# Finding the share of Ba replaced by Sr that gives BaAlGeH (P3m1) a chosen longitudinal speed of sound

Using VASP with PBEsol, we search for the share of Ba replaced by Sr at which the longitudinal speed of sound of BaAlGeH (P3m1) equals 4.93 km/s within 0.02 km/s. The set of available settings is limited to 0, 33.3, 66.7 and 100 %.

The first calculation is made at 0 % and gives 4.67 km/s.

At the extreme setting the value is too low. With no setting further out to try, the search has to continue on the opposite side, and 66.7 % is the next candidate. Its result is 4.94 km/s.

This result is close enough to the target, so no further runs are needed.